### Value of pressure giving a required lattice parameter a for NaAuRe2O8 (I-4)

The lattice parameter a of NaAuRe2O8 (I-4) is to reach 5.32 Å, within 0.01 Å, by choice of the pressure. Runs use PBEsol in the unnamed plane-wave code. No settings other than 0, 1.5, 3, 4.5 and 6 GPa are available for runs.

The search starts at 0 GPa, with a result of 5.40 Å. So far the result is too high, and because pressure usually shortens the lattice parameters, the search moves to 1.5 GPa: 5.31 Å. That is close enough to the target, so the search stops here. Between the runs, 5.32 Å is reached at about 1.33 GPa by interpolation.